The aim is to identify which of 12 manganese-doped crystals has a substitution energy of 2.94 eV, to within 0.30 eV. The substitution energy is calculated with PBEsol in GPAW, one candidate at a time.

Earlier calculations provide the distance to the site's neighbours for every candidate. These values are collected below.

```
candidate   crystal structure                                                               defect  mean distance to neighbours (Å)
ZrMo2             cubic Laves                                           Mn-doped, cell of 24 atoms                           2.5957
HfSiO4               I4_1/amd                                           Mn-doped, cell of 36 atoms                           2.1649
GaCuSe2                 I-42d  Mn-doped, −1.6% biaxial strain in the (001) plane, cell of 32 atoms                           2.4226
ZrNbC2                   R-3m                                           Mn-doped, cell of 28 atoms                           2.1888
LiGa2AgTe4                I-4                                           Mn-doped, cell of 32 atoms                           2.6457
CuBr              zinc blende                                           Mn-doped, cell of 32 atoms                           2.5138
W2MoSi6                  C222                                           Mn-doped, cell of 36 atoms                           2.5666
LiH                      R-3m  Mn-doped, −2.4% biaxial strain in the (111) plane, cell of 32 atoms                           1.7211
BiSbTe3                     –                                    Mn-doped, sheet, cell of 20 atoms                           2.7845
TaSiAs                 P4/nmm                                           Mn-doped, cell of 24 atoms                           2.6256
YF3                 ReO3 type                                           Mn-doped, cell of 32 atoms                           2.0004
CsLi2Cl3                 Cmcm                                           Mn-doped, cell of 24 atoms                           2.5199
```

Earlier results for manganese-doped crystals show that those with a larger distance to the site's neighbours mostly have a lower substitution energy. This tendency guides the choice of candidates here.

Starting with Mn-doped CuBr, the calculated substitution energy is 1.27 eV. The result is below the target, which points to a crystal with a smaller distance to the site's neighbours. For Mn-doped GaCuSe2, with a distance to the site's neighbours of 2.4226 Å, the value obtained is 1.06 eV. The value obtained for Mn-doped GaCuSe2 moved in the wrong direction, indicating that the distance to the site's neighbours is not all that governs the result. Since the result falls short of the target, the next candidate is chosen with a smaller distance to the site's neighbours. This is Mn-doped ZrNbC2, with a distance to the site's neighbours of 2.1888 Å, and its calculation yields 2.87 eV. The result matches the target of 2.94 eV within the tolerance, so this crystal is identified as the one sought.